# Which biaxial strain in the (0001) plane gives ScInN2 (R-3m) the wanted minimum direct gap?

The question here is at which biaxial strain in the (0001) plane the minimum direct gap of ScInN2 (R-3m) reaches 2.0 eV, within 0.1 eV. Calculations with PBE in Elk 10.4.9 answer it. For the crystal structures, a relaxation with another method, PBEsol, was done first. Keep in mind that we can only run the calculations at 0, +1.2, +2.4 and +3.6 %, so the answer has to be one of those settings.

At 0 %, the starting point, the result is 2.6 eV. Starting at an extreme setting has a useful consequence here: the value was too high, so every remaining candidate lies on the same side. The next run used +2.4 % and returned 2.2 eV.

A straight line through the last two runs reaches the target at about +3.6 %. The nearest setting available is +3.6 %, which gives 2.0 eV. Since this is within the tolerance, the search is finished, with three runs in total.